We want the biaxial strain in the (100) plane at which Zr2TiGeO8 (Cm) has an effective electron mass of 1.386 mₑ, to within 0.010 mₑ. The runs use r2SCAN in VASP. The available settings are 0, +1, +2 and +3 %. There are no runs at any other setting.

We start at 0 %. That gives 1.589 mₑ. Too high at an extreme setting means the search can only move one way. The next run uses +2 % and returns 1.419 mₑ. That moved toward the target without reaching it. The next run, further on at +3 %, gives 1.393 mₑ. That is close enough to 1.386 mₑ, within the tolerance, so the search ends after three runs.